The question for Mg2SiO4 (I4/mmm) is at which pressure its volume per atom reaches 9.356 Å³, within 0.020 Å³. We answer it with PBE calculations in VASP 6.6.1. It is worth keeping in mind that the runs are limited to a fixed set of settings, namely 0, 2.5, 5 and 10 GPa.

We start at 5 GPa and obtain 9.127 Å³. Our current result is too low. We know from physics that pressure lowers the volume per atom. This points to 0 GPa as the next setting, and the calculation gives 9.367 Å³. This agrees with the target within the tolerance, which concludes the search. Between the runs, an interpolation places the exact value of 9.356 Å³ at about 0.23 GPa.